**TaSbCl8 (Cmmm): finding the pressure that gives a wanted change in volume per atom**

We looked for the pressure at which the change in volume per atom of TaSbCl8 (Cmmm) comes to −6.7 %, allowing a tolerance of 0.3 %. Each run used optB88-vdW in CP2K 2026.2. Calculations are available only at the following settings: 0.5, 1, 1.5 and 2 GPa.

The first run, at 0.5 GPa, gives −2.6 %. The first run sat at one end of the available settings and its value came out too high. That leaves only the settings on one side, so the next run uses 1 GPa, which gives −4.8 %. A straight-line estimate through the last two runs lands at about 1.43 GPa. Since 1.5 GPa is the nearest available setting, that was run next, giving −6.5 %. The search is finished: the result lies within the tolerance, reached in three runs.

All runs mentioned so far are collected in the following table, in the order they were carried out.

| pressure (GPa) | change in volume (%) |
|---|---|
| 0.5 | −2.6 |
| 1 | −4.8 |
| 1.5 | −6.5 |